The aim is to find, among 13 crystals of space group P2_1/m, a crystal whose minimum direct gap is 2.229 eV to within 0.100 eV. Candidates were calculated one after another using LDA in CP2K.

Values of the mean nearest-neighbour distance from earlier calculations are available for all candidates and are shown in the table.

```
candidate,mean nearest-neighbour distance (Å)
CdSnO2,2.10
ZrTiO4,1.96
SiGeSn2,2.47
Ca3SO6,1.85
In2SeS,2.59
Mo2Te3Se,2.61
Ge2SnN4,1.84
ZrTiS4,2.45
MoO3,1.77
Al2SeS,2.37
Ag3SiP7,2.26
VBiSe4,2.34
Ag3SnP7,2.29
```

In earlier results for crystals of space group P2_1/m, crystals with a larger mean nearest-neighbour distance have mostly shown a smaller minimum direct gap. This observation is used to choose among the candidates.

1. The first candidate is In2SeS, whose minimum direct gap comes out as 1.070 eV.
2. The next candidate is Ag3SnP7, selected for its smaller mean nearest-neighbour distance of 2.29 Å, since the previous value was too low. Its result is 0.505 eV.
3. With Ag3SnP7, the result departed from the target despite the rule of thumb. Other factors besides the mean nearest-neighbour distance evidently play a part, and the search goes on. As the result falls short of the target, the search moves to a smaller mean nearest-neighbour distance. The next candidate, Ge2SnN4 (1.84 Å), yields 1.737 eV.
4. To raise the result, a candidate with a smaller mean nearest-neighbour distance is needed. MoO3, at 1.77 Å, gives 2.212 eV.

This is the crystal that was looked for, and the search concludes after four runs.